Calculations with PBEsol in GPAW are used to identify, among 15 films that contain selenium, a crystal with an ionisation energy of 4.49 eV, within 0.09 eV. Candidates are taken one at a time.

The mean nearest-neighbour distance of each candidate, known from earlier calculations, is listed in the following table.

```json
[
  {"candidate": "MgZnSe2(11-20)", "crystal structure": "P3m1", "film": "6.1 Å", "mean nearest-neighbour distance (Å)": 2.43},
  {"candidate": "Ca2Ge2Te3Se3(010)", "crystal structure": "Cm", "film": "4.8 Å", "mean nearest-neighbour distance (Å)": 2.63},
  {"candidate": "Rb2Se3(110)", "crystal structure": "Cmc2_1", "film": "12.5 Å", "mean nearest-neighbour distance (Å)": 2.78},
  {"candidate": "CdSe(11-20)", "crystal structure": "wurtzite", "film": "6.5 Å", "mean nearest-neighbour distance (Å)": 2.58},
  {"candidate": "MgCdSeS(11-20)", "crystal structure": "R3m", "film": "8.3 Å", "mean nearest-neighbour distance (Å)": 2.45},
  {"candidate": "GaInTl2Se4(110)", "crystal structure": "P2/m", "film": "13.6 Å", "mean nearest-neighbour distance (Å)": 2.60},
  {"candidate": "CsKSe(110)", "crystal structure": "half-Heusler", "film": "11.3 Å", "mean nearest-neighbour distance (Å)": 3.32},
  {"candidate": "ZnSe(10-10)", "crystal structure": "–", "film": "10 Å, Se at the surface", "mean nearest-neighbour distance (Å)": 2.39},
  {"candidate": "Ga2Se3(0001)", "crystal structure": "P6_122", "film": "9.6 Å", "mean nearest-neighbour distance (Å)": 2.39},
  {"candidate": "Zn2BeSeS2(010)", "crystal structure": "Imm2", "film": "16.7 Å", "mean nearest-neighbour distance (Å)": 2.19},
  {"candidate": "TeSe5(100)", "crystal structure": "C2", "film": "5.3 Å", "mean nearest-neighbour distance (Å)": 2.55},
  {"candidate": "Te2Se(100)", "crystal structure": "C2", "film": "14.4 Å", "mean nearest-neighbour distance (Å)": 2.66},
  {"candidate": "K4TeSe(11-20)", "crystal structure": "R-3m", "film": "8.3 Å", "mean nearest-neighbour distance (Å)": 3.26},
  {"candidate": "BeSe(110)", "crystal structure": "zinc blende", "film": "5.4 Å", "mean nearest-neighbour distance (Å)": 2.18},
  {"candidate": "CdHgSeS(11-20)", "crystal structure": "R3m", "film": "4.2 Å", "mean nearest-neighbour distance (Å)": 2.49}
]
```

The choice was guided by a trend found in earlier results for films that contain selenium: where the mean nearest-neighbour distance is larger, the ionisation energy is mostly lower.

For the first candidate, Rb2Se3(110), the ionisation energy comes out as 3.95 eV. This result is too low, so a crystal with a smaller mean nearest-neighbour distance is taken next: GaInTl2Se4(110), with 2.60 Å. It gives 4.70 eV. A linear estimate based on the two most recent results suggests a mean nearest-neighbour distance near 2.65 Å. Calculated next is Te2Se(100), the nearest remaining at 2.66 Å, giving 4.67 eV. Within the set of candidates, the search produced no match. According to the results and the rule governing the search, a mean nearest-neighbour distance between 2.66 Å and 2.78 Å would be required. No untried candidate has a value in this interval. The result closest to it was 4.67 eV, for Te2Se(100).